This brief seeks the pressure that brings the volume per atom of LiZnSb (P6_3mc) to 18.77 Å³ within 0.10 Å³, using PBE in VASP. Calculations are restricted to 0, 1.5, 3 and 6 GPa, with no values in between.

Starting at 3 GPa gives 19.62 Å³.

6 GPa is chosen next because the value is too high and pressure lowers the volume per atom. It gives 18.74 Å³.

The result is close enough to the target, and no further runs are needed.

For exactly 18.77 Å³, interpolation between the runs gives a setting of about 5.90 GPa.